We are looking among 11 crystals that contain arsenic for one with a band gap of 1.074 eV, give or take 0.100 eV. Candidates are calculated one by one with HSE06@PBE in GPAW 26.7.0. We did not relax the structures in this step. That had already been done with PBE. We already have the mean atomic mass for all candidates, as shown in the table.

```
candidate	structure	mean atomic mass (u)
Al6As5P	Cm	47.29
Ca3BAsO3	P6_3/mmc	31.75
K4ZnSbAs	R3m	59.78
BAs	wurtzite	42.87
Al2Ga3AsP4	Imm2	46.20
Al5GaSb4AsP	Pm	66.46
Al2In2AsP3	Pmm2	56.43
Ga2AsP	Pmn2_1	61.34
Y2Si3As4O3	P-42_1m	50.81
Li2NbAsO6	R3	27.77
Sb2AsPO10	C2	36.39
```

Earlier work on crystals that contain arsenic gives a useful rule of thumb: higher mean atomic mass, mostly smaller band gap. That is what steers the next pick. For the first candidate, Li2NbAsO6, the band gap is 4.616 eV. The result is above target, so a higher mean atomic mass is called for. Al5GaSb4AsP has 66.46 u and comes out at 1.053 eV. That matches the target of 1.074 eV, and the search ends with this crystal.